# Finding the thickness of a film with (11-20) faces at which GaAgO2 (R-3m) reaches a target mean nearest-neighbour distance

We determine at what thickness of a film with (11-20) faces the mean nearest-neighbour distance of GaAgO2 (R-3m) comes to 1.9318 Å within a tolerance of 0.0020 Å. The calculations are carried out with r2SCAN in VASP 6.6.1. Within the present set of calculations, the setting can take only the values 4.5, 6, 7.5 and 9 Å, and values in between are not accessible.

The first run, at 7.5 Å, gives 1.9526 Å.
The first value is above the target, and to learn which direction to take, we perform a second run at 6 Å, where the result is 1.9326 Å.
The result therefore agrees with the target of 1.9318 Å within the tolerance, and no further runs are needed.